**Pd2TeSeS2 (P2_1): finding the pressure that gives the wanted change in volume per atom**

I wanted the pressure at which Pd2TeSeS2 (P2_1) has a change in volume per atom of -13.501 %, to within 0.400 %. To find it, I ran rVV10 in the unnamed plane-wave code. Runs are possible at 2, 4, 6 and 8 GPa and at no other settings.

At 4 GPa the result is -11.905 %. That is too high, and one run does not show which way to go, so I tried 6 GPa. It gives -13.587 %. This lies within the tolerance, which ends the search after two runs. An interpolation between the runs puts exactly -13.501 % at about 5.90 GPa.